### The strain along [001] under uniaxial stress at which ZnCdSeS (Pmm2) attains a chosen uniaxial stress

For ZnCdSeS (Pmm2), we searched for the strain along [001] under uniaxial stress that brings the uniaxial stress to 0.629 GPa, allowing a deviation of 0.060 GPa, using PBE as implemented in CP2K. Runs are available at -1.6, -0.8, +0.8 and +1.6 % and at no other settings.

A first run at −0.8 % returns −0.307 GPa.

The value so far is too low. Since more stretching needs more tensile stress, the next run moved to +0.8 %, which gave 0.311 GPa.

From a straight line through the last pair of results, the target should be reached near +1.62 %. The nearest setting available to us is +1.6 %, and it yields 0.636 GPa.

This is close enough to 0.629 GPa to satisfy the tolerance, and the search stops at this point.